We look for the biaxial strain in the (001) plane that brings the band gap of Si3SnO8 (Cmmm) to 2.858 eV, allowing a deviation of 0.020 eV. Each run uses PBE in VASP 6.6.1. Calculations can only be carried out at the following settings: -1, 0, +1 and +2 %.

We start at 0 %. The result is 3.056 eV.

Since the result is too high and one point alone does not give a direction, a second run follows at +1 %. The result is 2.950 eV.

From a straight line through the two latest points, the target should be near +1.9 %. At +2 %, the nearest possible setting, we get 2.858 eV.

This meets the target of 2.858 eV within the tolerance, and the search ends.